For TaWN2 (P-6m2), the biaxial strain in the (10-10) plane is sought at which the mean nearest-neighbour distance comes to 2.1706 Å, with a tolerance of 0.0020 Å. The runs are PBEsol calculations performed in VASP. Within the present scheme, calculations are possible exclusively at -2.25, -1.5, -0.75 and 0 %.

At -0.75 %, the first calculation yields 2.1826 Å.

The current value is too high. It is known that stretching a crystal usually moves its atoms apart. The search therefore moves to -1.5 %, which yields 2.1717 Å.

The target, 2.1706 Å, is thus reached within the tolerance after two runs.